For AlGaO3 (R3c), a density of 5.500 g/cm³ is wanted, with a tolerance of 0.010 g/cm³. The pressure is changed from run to run, and the density is calculated each time with PBEsol in the unnamed plane-wave code. It should be kept in mind that runs are possible at 0, 2.5, 5 and 10 GPa and at no other settings.

The search is started at 0 GPa, where 5.280 g/cm³ is obtained.

The result obtained so far is too low. This can be corrected by using the fact that pressure raises the density. On that basis 5 GPa is chosen, giving 5.391 g/cm³.

By a linear estimate through the last two points, about 9.9 GPa would be needed. The run is therefore made at 10 GPa, the nearest available setting, and gives 5.497 g/cm³.

This is within the tolerance, so the search is complete.